Finding a crystal with the required band gap among crystals of space group P4/mmm that contain fluorine

Find which of 9 crystals of space group P4/mmm that contain fluorine has a band gap within 0.2 eV of 3.7 eV. Each candidate is calculated in turn, using LDA in Quantum ESPRESSO 7.5. Structural relaxation had been carried out beforehand with PBEsol. Each candidate's mean atomic mass is already available and is listed here.

```
candidate  mean atomic mass (u)
RbKCd2F6                     46
SrPbF4                       62
SrMgF4                       31
RbKHg2F6                     64
SrCaF4                       34
Sr2AsF                       67
K2PdF4                       37
SrZnF4                       38
SrCdF4                       46
```

Among crystals of space group P4/mmm that contain fluorine, a higher mean atomic mass has mostly gone with a smaller band gap in earlier results, and we use this to choose.

The calculation for RbKHg2F6, taken first, gives 0.2 eV. The value is too low. Moving to a lower mean atomic mass, SrCdF4 (46 u) gives 3.8 eV. We have found the crystal matching 3.7 eV, after two runs.